At which strain along [100] under uniaxial stress does the volume per atom of CdSnS2 (P4/mmm) come to 21.72 Å³, within 0.01 Å³? We answer this with calculations using PBEsol in VASP. The setup permits runs at 0, +1, +2 and +3 %. No intermediate or further settings enter the calculation.

At 0 %, the first calculation yields 21.56 Å³.
The current value is too low. Since stretching a crystal usually gives it more volume, the search moves to +1 %, which gives 21.62 Å³.
Drawing a straight line through the last two results, we expect the target at about +2.7 %. The run at +3 %, the nearest setting, yields 21.72 Å³.
That meets the tolerance, so no further run is needed.